To find the biaxial strain in the (001) plane at which Hf2Ti3C2N3 (Imm2) had a density of 8.873 g/cm³, within 0.020 g/cm³, a series of MACE-MPA-0 calculations was run in MACE 0.3.16. Runs were possible at -1, 0, +1 and +2 % and at no intermediate or further settings.

At 0 %, the first run gave 8.760 g/cm³.

Because stretching a crystal usually lowers its density, and the value obtained so far was too low, the appropriate next setting was -1 %. It gave 8.883 g/cm³. This met the target within the tolerance, which concluded the search.